Which of 16 crystals that contain fluorine has a mean nearest-neighbour distance of 2.8762 Å, within 0.0400 Å? To find out, the mean nearest-neighbour distance is calculated with PBEsol in VASP 6.6.1 for one candidate at a time.

Already available for all candidates is the mean atomic mass, listed in the following table.

| candidate | mean atomic mass (u) |
|---|---|
| CsRb3F4 (Pm-3m) | 58 |
| Sr2ClF3 (Pn-3m) | 45 |
| Na3CeF6 (Fm-3m) | 32 |
| MgZnCo2F10 (C2) | 28 |
| SnClF (P6_3/mmc) | 58 |
| ZrNiF6 (Fm-3m) | 33 |
| La2In2N3F3 (Pm) | 61 |
| SrEuNF (R3m) | 68 |
| Cs2InAgCl2F4 (I4/mmm) | 64 |
| Mg3CdF8 (Pm-3m) | 28 |
| Rb2HgF4 (I4/mmm) | 64 |
| Li6MgF8 (Fm-3m) | 15 |
| ZnCu3F8 (Cmmm) | 34 |
| Sr2Cu2SeSF2 (P4mm) | 56 |
| CdF2 (fluorite) | 50 |
| Cs7KF8 (Fm-3m) | 70 |

Previous results for crystals that contain fluorine indicate that a higher mean atomic mass mostly comes with a larger mean nearest-neighbour distance. Candidates are chosen with this in mind. For MgZnCo2F10, the first candidate, the calculation gives 1.9022 Å. Since the value falls short of the target, the search moves to Cs7KF8, whose mean atomic mass of 70 u is higher. Its result is 2.9043 Å. The crystal sought is therefore this one, found within the tolerance of the target after two runs.